The goal was to identify which of 11 crystals of space group R3m has a density of 9.165 g/cm³ to within 0.200 g/cm³. For this purpose, the density was calculated with PET-OMat-S in UPET 0.3.1, one candidate after another. The known values of the mean atomic mass for the candidates are collected in the following table.

| candidate | mean atomic mass (u) |
|---|---|
| CoNi2Cu | 59.97 |
| CoRu3Mo3 | 92.86 |
| TiNbAsC | 56.93 |
| Sc2Al2In3N7 | 41.88 |
| CrCuS2 | 44.92 |
| GaBP2 | 35.62 |
| TiAl2Cu | 41.34 |
| VTlO3 | 60.66 |
| Li3AgPCl | 32.52 |
| AlGa3P4 | 45.01 |
| CoCuAg2 | 84.55 |

Earlier results for crystals of space group R3m show that those with a higher mean atomic mass mostly also have a higher density, and this trend guided the choice among the candidates.

The initial calculation, for TiAl2Cu, gives 4.484 g/cm³. The value falls short of the target, and we therefore selected CoCuAg2, whose mean atomic mass of 84.55 u is higher. Its calculation gives 9.533 g/cm³. This is above the target, so we turned to a crystal with a lower mean atomic mass, namely CoNi2Cu (59.97 u), which gives 9.037 g/cm³. The crystal thus meets the target of 9.165 g/cm³ within the tolerance and is the one the search was aimed at.